On the biaxial strain in the (0001) plane needed for a given band gap in Zn3Cd3Se2S4 (P3m1)

Which biaxial strain in the (0001) plane gives Zn3Cd3Se2S4 (P3m1) a band gap of 0.52 eV, within 0.01 eV, is determined here by calculations with PBE in VASP 6.6.1. Runs could be performed at -3, -2, -1 and 0 % and at no other settings.

A first calculation at 0 % gives 0.68 eV. With the first run placed at the extreme end of the range and its result too high, the search could only move in one direction. −2 % was therefore tried next, giving 0.59 eV. A straight line through the last two runs reaches the target at about −3.6 %. The nearest available setting is −3 %, which gives 0.52 eV. That result is within the tolerance, and no further runs were needed.